We search 14 crystals of space group I4/mcm for a net spin moment per atom of 0.185 μB within 0.040 μB, computing one candidate at a time with PBEsol in Quantum ESPRESSO.

For each candidate we already know the mean nearest-neighbour distance from previous calculations, as the table shows.

```
candidate  mean nearest-neighbour distance (Å)
Fe2B                                      2.12
MnSn2                                     2.73
MnZnO3                                    1.90
SrRuO3                                    2.08
SrMnO3                                    2.04
KCrF3                                     2.23
MnFe4B2P                                  2.08
CrAgF3                                    2.13
RuPbO3                                    2.09
CaMnF4                                    2.12
CaFeF4                                    2.05
CaRuO3                                    2.03
CaCuF4                                    1.97
MgMnO3                                    1.91
```

Past results for crystals of space group I4/mcm guide the search. In these crystals a larger mean nearest-neighbour distance mostly means a larger net spin moment per atom.

The first candidate is CaMnF4, and its net spin moment per atom comes out as 0.833 μB. Since the value exceeds the target, MnZnO3 comes next, with a smaller mean nearest-neighbour distance of 1.90 Å. It gives 0.000 μB. Joining the last two results by a straight line, you expect the target at a mean nearest-neighbour distance of about 1.95 Å. You pick CaCuF4, at 1.97 Å, and get 0.167 μB. That matches the target of 0.185 μB, and the search ends after three runs.